SrTiO3 (cubic perovskite): finding the right strain along [111] under uniaxial stress for a target volume per atom

At which strain along [111] under uniaxial stress does the volume per atom of SrTiO3 (cubic perovskite) come to 12.249 Å³, give or take 0.010 Å³? We answer this with rigid-ion Morse runs in LAMMPS 22 Jul 2025. The available settings are limited to -1.2, 0, +1.2 and +2.4 %, and the answer must be sought among these.

The first run, at 0 %, gives 12.072 Å³. The value so far is too low. Since stretching a crystal usually gives it more volume, the next run uses +2.4 %, which gives 12.250 Å³.

That matches 12.249 Å³ within the tolerance. Search finished. By interpolation between runs, 12.249 Å³ exactly would sit at about +2.39 %.